### Finding the strain along [100] under uniaxial stress that gives Li2PdP2O7 (Imma) the band gap we want

At what strain along [100] under uniaxial stress does the band gap of Li2PdP2O7 (Imma) reach 0.89 eV, to within 0.01 eV? In this example we answer that question with PBE calculations in SIESTA. You cannot pick any setting you like, though. A run can be carried out at 0, +0.75, +1.5 and +2.25 % only.

The first run, at 0 %, gives 0.80 eV.

Because the first run was already at an extreme setting and came out too low, only settings in the other direction remain. We therefore move to +0.75 %, which gives 0.83 eV.

The last two runs define a straight line, which crosses the target near +2.25 %. The closest setting on offer is +2.25 %. It gives 0.89 eV.

This lies within the tolerance, so the search is finished after three runs.